**A search over the biaxial strain in the (111) plane for a target electron mean free path at 300 K of Al (fcc)**

The question is this. At which biaxial strain in the (111) plane does the electron mean free path at 300 K of Al (fcc) reach 23.8 nm, within 0.1 nm? Calculations with PBEsol in the unnamed code will answer it. Calculations are available only at the following settings: -0.8, 0, +0.8 and +1.6 %.

The first setting is 0 %. It gives 23.1 nm. This is too low. One run does not show which way to go. A second run is therefore made at −0.8 %. It gives 23.8 nm. The result is close enough to 23.8 nm. The search is complete after two runs.